For MgZn2O3 (Imm2) I look for the pressure at which the lattice parameter b comes to 9.5896 Å, within 0.0300 Å, using vdW-DF-cx calculations in SIESTA. For this question I work with the settings 0, 5, 10 and 15 GPa only, because those are the ones at which a run can be done.

I begin at 0 GPa, which gives 9.7420 Å. The current result is too high. I use the fact that pressure usually shortens the lattice parameters, so 10 GPa is the natural next step. It gives 9.5276 Å.

A straight line through the last two runs reaches the target at about 7.1 GPa. The nearest setting available is 5 GPa, which gives 9.6688 Å. The target 9.5896 Å lies between the results for 5 GPa and 10 GPa, which are neighbouring settings, but neither is close enough. The nearer of the two is 10 GPa, with 9.5276 Å. A straight line between them would reach the target at about 7.8 GPa.